This part records a search among 10 crystals that contain sulfur for an effective electron mass of 0.10 mₑ, within 0.02 mₑ. Each candidate was calculated on its own with LDA in SIESTA. The geometries were relaxed with r2SCAN+D3(BJ) in a separate step before I ran these calculations.

Here are the candidates with their minimum direct gap, as found in earlier calculations:

```
candidate   structure  minimum direct gap (eV)
CdSe4S         Pmn2_1                     0.56
ZrPtS4           P2/m                     0.77
W4Se7S            R3m                     1.51
Ga7InSe7S        P3m1                     0.74
BiSBr            Pnma                     1.81
Sb4Se3S3       Pmn2_1                     1.00
PtSn2Se2S4       C2/m                     1.06
HgH3CSO3         C2/c                     3.16
In2SeS            R3m                     0.41
Si3GeS8         I-42m                     1.24
```

I chose candidates using a trend from earlier results for crystals that contain sulfur. Within this group, a larger minimum direct gap is mostly accompanied by a larger effective electron mass.

I calculated CdSe4S first. The result was 0.29 mₑ. That is too high, so I moved to a crystal with a smaller minimum direct gap: In2SeS, at 0.41 eV. It gave 0.09 mₑ. That matches the target of 0.10 mₑ within the tolerance, which makes this crystal the one sought. The search took two runs.